To find the thickness of a hydrogen-capped film with (110) faces giving SiGe (zinc blende) a minimum direct gap of 2.165 eV (tolerance 0.060 eV), a series of HSE06@PBE calculations was run in GPAW. The crystal structures had been relaxed with PBEsol before these calculations. Settings other than 3.9, 5.9, 7.8 and 9.8 Å cannot be run.

The search starts at 7.8 Å, with a result of 1.852 eV. The value lies below the target. To fix the direction, a further run at 5.9 Å is made. It gives 2.167 eV. The result is within the tolerance, so no further runs are needed. Total: two runs.